# Crystals that contain indium screened for a wanted Debye temperature

We searched 11 crystals that contain indium for one with a Debye temperature of 215.5 K, within 10.0 K. Each candidate was calculated in turn with AM05 in VASP. We list below the volume per atom of each candidate. The values come from earlier calculations.

```
candidate    structure  volume per atom (Å³)
In2Ir           P4/mmm                  19.9
InIr3       Cu3Au type                  15.2
GaInCu2O4        P-3m1                  12.3
ScIn3       Cu3Au type                  22.1
InAlN2           P-4m2                  12.8
InAu2           I4/mmm                  18.7
In2Pd           P4/mmm                  20.8
In3Sb2P           Imm2                  31.5
In4Sb3P          P-43m                  32.4
InN          rock salt                  12.5
InN        zinc blende                  15.5
```

Among crystals that contain indium, a larger volume per atom mostly goes with a lower Debye temperature, according to earlier results. This trend guided the search.

The first calculation, for InIr3, gives 308.4 K.

To lower the result, we chose In2Ir, whose volume per atom is larger (19.9 Å³). This gives 247.5 K.

A straight line through the last two results puts the target at a volume per atom of about 22.4 Å³. Of the remaining candidates, ScIn3 comes nearest (22.1 Å³). It gives 233.3 K.

The value is too high. The next candidate, In3Sb2P, has a larger volume per atom of 31.5 Å³ and gives 220.5 K.

Its value matches 215.5 K within the tolerance, so this crystal is the one we looked for.